At which strain along [1-100] under uniaxial stress does Mg2Cu (P6_222) have a uniaxial stress of 1.7 GPa? A deviation of up to 0.2 GPa is accepted. The search uses PET-MAD-S 1.6 calculations run in UPET 0.3.1. No runs can be made at settings other than -2, -1, +1 and +2 %.

A first run at -2 % gives -1.8 GPa. The current value is too low. It is known that more stretching needs more tensile stress. The next setting is chosen on that basis. The run uses -1 %. It gives -0.9 GPa. A straight line through the last two runs reaches the target at about +1.9 %. The nearest available setting is +2 %. It gives 1.6 GPa. This matches the target of 1.7 GPa closely enough. The search ends.

All runs from this protocol are collected in the following table. They appear in the order of execution.

| strain (%) | uniaxial stress (GPa) |
|---|---|
| -2 | -1.8 |
| -1 | -0.9 |
| 2 | 1.6 |